The question is which of 12 crystals of space group P3m1 that contain sulfur has a band gap of 2.3 eV, within 0.1 eV. We calculate the band gap one candidate at a time, with r2SCAN in the unnamed plane-wave code. For each candidate the formation energy is known from earlier calculations, and the values are as follows.

| candidate | formation energy (eV/atom) |
|---|---|
| Zn4TeSe2S | -0.77 |
| CdHgSn2S4 | -0.31 |
| Mg2Cd2TeS3 | -1.11 |
| Zn2Hg2TeSe2S | -0.46 |
| Zn3HgSeS3 | -0.74 |
| Zn5CdS3O3 | -1.13 |
| CdCu2HgS4 | -0.33 |
| MgZnSeS | -1.19 |
| MgZn3SeS3 | -1.11 |
| Hg4TeSe2S | -0.21 |
| Hg6SeS5 | -0.23 |
| Cd4TeSe2S | -0.70 |

Among crystals of space group P3m1 that contain sulfur, a higher formation energy has mostly gone with a smaller band gap in earlier results. We use this to decide which candidate to try.

1. For Zn3HgSeS3, the first candidate, the band gap is 1.3 eV.
2. We are below the target, so we move to a lower formation energy and take MgZnSeS (-1.19 eV/atom). The result is 2.3 eV.

The search is complete after two runs, since this crystal meets the requirement.